**Searching crystals of space group R3 for a crystal with a given minimum optical phonon frequency**

This report follows a search among 14 crystals of space group R3. The target is a minimum optical phonon frequency of 121.8 cm⁻¹ within 4.0 cm⁻¹, and we calculate each candidate with r2SCAN in the unnamed code. For each candidate, the bulk modulus is already known from earlier calculations:

| candidate | bulk modulus (GPa) |
|---|---|
| LuSc2AlO6 | 194.8 |
| MgZnSn2O6 | 164.4 |
| Si11Ge | 94.9 |
| Ru4Si3Ge | 211.7 |
| MgZnGe2O6 | 189.3 |
| Mg2SiSnO6 | 176.3 |
| LaSc2AlO6 | 169.7 |
| ScAlGa2O6 | 218.8 |
| Sc2AlGaO6 | 195.8 |
| Lu2AlGaO6 | 164.4 |
| ScAl3O6 | 228.5 |
| AlGa2InO6 | 217.5 |
| AlGa5N6 | 199.5 |
| Al3InO6 | 225.4 |

For crystals of space group R3, earlier results show that the minimum optical phonon frequency mostly rises with the bulk modulus, with a higher bulk modulus giving a higher minimum optical phonon frequency. This steers the search.

Our first calculation, for LuSc2AlO6, yields a minimum optical phonon frequency of 160.6 cm⁻¹.

We are above the target and move to a lower bulk modulus: Lu2AlGaO6, at 164.4 GPa, yields 122.8 cm⁻¹.

The result identifies this crystal as the one sought, which completes the search.